## Crystals of space group P4/mmm that contain cobalt: selection of a candidate by density of states near the Fermi level

The task is to identify which of 10 crystals of space group P4/mmm that contain cobalt has a density of states near the Fermi level of 1.15 states/eV per atom, within 0.03 states/eV per atom. The density of states near the Fermi level is calculated with PBEsol in SIESTA, one candidate at a time. The table below lists the volume per atom of the candidates, taken from earlier calculations.

| candidate | volume per atom (Å³) |
|---|---|
| CdCoO2 | 11.4 |
| Mn5Co4Ni | 11.3 |
| NbCo2Ru | 12.6 |
| Mn5Co4Pt | 11.8 |
| Ba2CoHgO4 | 17.0 |
| Mn2CoAu | 13.7 |
| TaAlCo2 | 12.5 |
| Al3Co2Ag | 12.9 |
| MnCo | 10.2 |
| Mn5Co4Pd | 11.8 |

Since earlier results for crystals of space group P4/mmm that contain cobalt show a lower density of states near the Fermi level mostly where the volume per atom is larger, the candidates are chosen with this in view.

The first candidate is TaAlCo2, with a calculated density of states near the Fermi level of 0.75 states/eV per atom. The value is below the target. A smaller volume per atom is therefore sought, and MnCo (10.2 Å³) is calculated next, giving 1.15 states/eV per atom. It is thus the crystal that was sought, and the search ends here.